Matching a chosen volume per atom within crystals that contain phosphorus

Which of these 12 crystals that contain phosphorus comes to a volume per atom of 28.9 Å³ within 0.6 Å³? Candidates are taken one at a time, with MACE-MPA-0 calculations in MACE.

Below, for each candidate, is its mean atomic mass, which is known beforehand.

| candidate | mean atomic mass (u) |
|---|---|
| B3PN2 (Cmc2_1) | 15 |
| NbPS (Immm) | 52 |
| In4SbP3 (I-42m) | 84 |
| BaLaPbPO6 (F-43m) | 61 |
| Ga3InAsP3 (Amm2) | 61 |
| Ba8P4H2O (I4/mmm) | 83 |
| Al3AsPN (P3m1) | 33 |
| Li2AuP (P6_3/mmc) | 60 |
| GaInBiP (P3m1) | 106 |
| Ga5BP3N3 (Cm) | 41 |
| In4As3P (Pm) | 89 |
| AlGa2InP4 (P-4m2) | 51 |

Previous results suggest that, for crystals that contain phosphorus, the volume per atom is mostly larger where the mean atomic mass is higher. Candidates are picked with this in mind.

Starting with Li2AuP: 15.6 Å³.

As the result is below the target, the next candidate should have a higher mean atomic mass. GaInBiP, at 106 u, comes out at 30.1 Å³.

As the result is above the target, the next candidate should have a lower mean atomic mass. In4As3P, at 89 u, comes out at 28.9 Å³.

This crystal is the one sought, and the search ends.